Finding the biaxial strain in the (0001) plane that gives HfMoCN (P3m1) a chosen Fermi velocity

For HfMoCN (P3m1), the Fermi velocity should reach 3.991 ×10⁵ m/s, within 0.008 ×10⁵ m/s. The biaxial strain in the (0001) plane needed is found with PBEsol in Quantum ESPRESSO. Calculations are available only at -1.5, 0, +1.5 and +3 %.

A first run at 0 % yields 3.944 ×10⁵ m/s. Too low, but a single run gives no direction. A second run at −1.5 % gives 3.993 ×10⁵ m/s. That lies close enough to the target of 3.991 ×10⁵ m/s, and the search stops here.